## Tuning the mean nearest-neighbour distance of GeSn (R-3m) by biaxial strain in the (0001) plane

Aim: find the biaxial strain in the (0001) plane at which GeSn (R-3m) has a mean nearest-neighbour distance of 2.5124 Å, within 0.0020 Å. The runs use GFN1-xTB in tblite 0.8.0. Runs can only be done at -1.5, 0, +1.5 and +3 %. Nothing in between is available.

A first calculation at 0 % comes out at 2.5223 Å.

Current result too high. Physically, stretching a crystal usually moves its atoms apart. That points towards −1.5 %, which returns 2.5134 Å. This meets the target of 2.5124 Å to within the tolerance, and the search ends.